Screening crystals that contain germanium for a target c-axis product of resistivity and mean free path

Using GPAW 26.7.0 with PBE, we screen 9 crystals that contain germanium one by one for a c-axis product of resistivity and mean free path of 25.527 ×10⁻¹⁶ Ω m² within 0.600 ×10⁻¹⁶ Ω m². From earlier calculations, the candidates have the following volumes per atom:

```
candidate         volume per atom (Å³)
TiTaGe2 (P4/mmm)                  16.4
TaWGe (P3m1)                      17.6
Sc2Ge2B (I4/mmm)                  19.0
TiMoGe (R3m)                      17.8
ZrTaGe2 (R-3m)                    19.3
HfNbGe2 (R-3m)                    19.1
TiTaGe2 (R-3m)                    17.8
ZrWGe (P3m1)                      18.9
SrAl2Ge2 (P-3m1)                  23.7
```

For crystals that contain germanium, earlier results link a larger volume per atom mostly to a larger c-axis product of resistivity and mean free path. This guides the selection.

TiTaGe2 (R-3m) is tried first, with a c-axis product of resistivity and mean free path of 15.029 ×10⁻¹⁶ Ω m². To raise the result, the next candidate has a larger volume per atom: ZrWGe at 18.9 Å³, yielding 25.699 ×10⁻¹⁶ Ω m². This crystal meets the target of 25.527 ×10⁻¹⁶ Ω m², ending the search after two runs.